Which of the crystals of space group Amm2 that contain oxygen has the wanted band gap

The target is a band gap of 1.4 eV, within 0.1 eV. There are 13 crystals of space group Amm2 that contain oxygen to choose from. Each is calculated in turn with WC in SIESTA 5.4.2.

The table below shows the mean nearest-neighbour distance for each candidate. The values come from earlier calculations.

| candidate | mean nearest-neighbour distance (Å) |
|---|---|
| BaCaZr2O6 | 2.1555 |
| Sr2ZrTiO6 | 2.1320 |
| NbV3O10 | 1.7266 |
| WMoO6 | 1.8057 |
| KMg3ZnAsO3 | 2.1110 |
| KLaZr2O6 | 2.1969 |
| KLaTi2O6 | 2.0941 |
| TiSnPb2O6 | 2.0646 |
| HfPbO3 | 2.1218 |
| Ta3VO10 | 1.8209 |
| Sr2ScNbO6 | 2.1055 |
| BaSrZr2O6 | 2.2367 |
| BaSrTi2O6 | 2.0907 |

Earlier results for crystals of space group Amm2 that contain oxygen show a trend. Those with a larger mean nearest-neighbour distance mostly have a larger band gap. We use this to guide the choice. We start with Sr2ZrTiO6, which gives 2.3 eV. The result is above the target. The next choice is TiSnPb2O6, with a smaller mean nearest-neighbour distance of 2.0646 Å. It gives 2.0 eV. Since the value is too high, we move to a smaller mean nearest-neighbour distance. The candidate is Ta3VO10 (1.8209 Å), which gives 1.9 eV. The value exceeds the target. NbV3O10, whose mean nearest-neighbour distance is smaller at 1.7266 Å, is calculated next. It gives 1.4 eV. The result is close enough to the target of 1.4 eV. This crystal is the answer, found after four runs.